## Target density of states near the Fermi level in crystals that contain boron

The target is a density of states near the Fermi level of 0.35 states/eV per atom, within 0.01 states/eV per atom. The candidates are 10 crystals that contain boron. They are calculated one after the other with PBE in Quantum ESPRESSO. The mean nearest-neighbour distance of every candidate has been calculated before. These values appear in the table.

<table>
<tr><th>candidate</th><th>structure</th><th>mean nearest-neighbour distance (Å)</th></tr>
<tr><td>ScB2</td><td>P6/mmm</td><td>2.052</td></tr>
<tr><td>NbReB</td><td>Fmmm</td><td>2.389</td></tr>
<tr><td>Hf3VB4</td><td>Pm</td><td>2.132</td></tr>
<tr><td>AlBSbP</td><td>Pmm2</td><td>2.198</td></tr>
<tr><td>TiNbB2</td><td>Amm2</td><td>2.113</td></tr>
<tr><td>BN</td><td>WC type</td><td>1.813</td></tr>
<tr><td>B3PN2</td><td>Cm</td><td>1.507</td></tr>
<tr><td>NbB2</td><td>P6/mmm</td><td>2.011</td></tr>
<tr><td>HfB</td><td>rock salt</td><td>2.420</td></tr>
<tr><td>InBSbP</td><td>Pmm2</td><td>2.221</td></tr>
</table>

Earlier work on crystals that contain boron links mean nearest-neighbour distance to density of states near the Fermi level. A larger mean nearest-neighbour distance mostly comes with a higher density of states near the Fermi level. The choice of candidates follows this. TiNbB2 is calculated first and gives 0.41 states/eV per atom. The result is above the target, so we pick a crystal with a smaller mean nearest-neighbour distance. This is NbB2, with 2.011 Å. It yields 0.34 states/eV per atom. Its result lies within the tolerance of the target value, 0.35 states/eV per atom. This crystal is the one sought.